Here I determine, with SevenNet-0 calculations in SevenNet, the biaxial strain in the (100) plane at which LiNbZnO4 (P4_122) has an in-plane stress of 1.0 GPa within 0.2 GPa. Only the settings -1, -0.5, +0.5 and +1 % can be calculated here.

At -1 %, the first result is -1.7 GPa. Because more stretching needs more tensile stress and the current value is too low, the next setting to try is +0.5 %. It gives 0.9 GPa. This falls within the tolerance, so I ended the search.